Which of 9 crystals that contain gallium has a band gap of 1.876 eV, within 0.030 eV? The band gap is calculated for one candidate at a time with r2SCAN in the unnamed code. The table below lists the mean nearest-neighbour distance of each candidate, taken from earlier calculations.

| candidate | mean nearest-neighbour distance (Å) |
|---|---|
| Al2GaIn3N6 (C2/m) | 2.142 |
| AlGaIn2Se6 (Cm) | 2.528 |
| GaCd2AgSeS3 (Cm) | 2.400 |
| Ga3AlAs4 (P-43m) | 2.454 |
| Ta3GaRu2 (P4/mmm) | 2.743 |
| Ga3AlAs4 (P-4m2) | 2.454 |
| Y2Sc2GaIn2N7 (Imm2) | 2.261 |
| Sc2GaInN4 (P3m1) | 2.050 |
| Al2Ga4As3P3 (P3m1) | 2.394 |

Among crystals that contain gallium, a larger mean nearest-neighbour distance has mostly gone with a smaller band gap in earlier results, and the search uses this as a guide. For Y2Sc2GaIn2N7, the first candidate, the result is 1.619 eV. This is too low, so a crystal with a smaller mean nearest-neighbour distance comes next: Al2GaIn3N6, whose mean nearest-neighbour distance is 2.142 Å. It gives 1.890 eV. With this crystal found, the search is complete after two runs.